This part concerns TiHClO (Pmm2). Using PBEsol calculations in GPAW 26.7.0, I search for the biaxial strain in the (001) plane at which its density is 3.538 g/cm³, give or take 0.008 g/cm³. I can only run calculations at the following settings: -1.6, -0.8, 0, +0.8 and +1.6 %.

I started at +0.8 %, which gives 3.421 g/cm³. The value so far was too low. Since stretching a crystal usually lowers its density, I moved to -0.8 %, on the side this points to, and obtained 3.497 g/cm³.

On a linear estimate through the last two runs, the target lies at about -1.66 %. I used -1.6 %, the nearest available, and obtained 3.541 g/cm³. This result lies within the tolerance, and I ended the search at this point.